**Searching crystals that contain cadmium for a target transverse speed of sound**

The task is to find, among 10 crystals that contain cadmium, a crystal with a transverse speed of sound of 1.7 km/s, to within 0.1 km/s. Each candidate is calculated separately with MACE-MPA-0 in MACE.

Earlier calculations give the volume per atom for every candidate. These values are collected in the following table.

| candidate | volume per atom (Å³) |
|---|---|
| CdCoO2 (P4/mmm) | 12.1 |
| PrCd3 (Fm-3m) | 24.6 |
| Al2CdSO3 (R-3m) | 12.5 |
| Sc2CdSnO6 (P-6m2) | 13.6 |
| ZnAl3GaCdO8 (R3m) | 10.5 |
| Mn4CdO8 (C2/m) | 13.2 |
| ZrCdO3 (R32) | 13.9 |
| CdSnO3 (Pca2_1) | 12.9 |
| Mn3CdSe4 (P3m1) | 27.5 |
| CdZnS2 (R3m) | 23.1 |

Among crystals that contain cadmium, a larger volume per atom has mostly gone with a lower transverse speed of sound in earlier results. The search uses this to choose candidates.

The first candidate is Mn4CdO8. Its transverse speed of sound comes out as 2.6 km/s. Since the value is above the target, the next choice is CdZnS2, whose volume per atom is larger at 23.1 Å³. The result is 2.2 km/s. The value is too high. Mn3CdSe4, with a larger volume per atom of 27.5 Å³, comes next and gives 1.7 km/s. The search ends with this crystal, which meets the target after three runs.